Target: a mean nearest-neighbour distance of 1.4141 Å ± 0.0010 Å for C (P6_3/mmc), by adjusting the biaxial strain in the (0001) plane. Calculations: LDA, ABINIT 10.8.3. Settings available for runs: 0, +0.5, +1 and +1.5 %. Intermediate values are not covered.

We start at +1.5 % and obtain 1.4350 Å. The current result is too high, and stretching a crystal usually moves its atoms apart. The search therefore moves to +1 % and obtains 1.4279 Å. A straight line through the two latest runs hits the target near +0.03 %, so the next run is at 0 %. It gives 1.4138 Å. With this result inside the tolerance, the search is complete.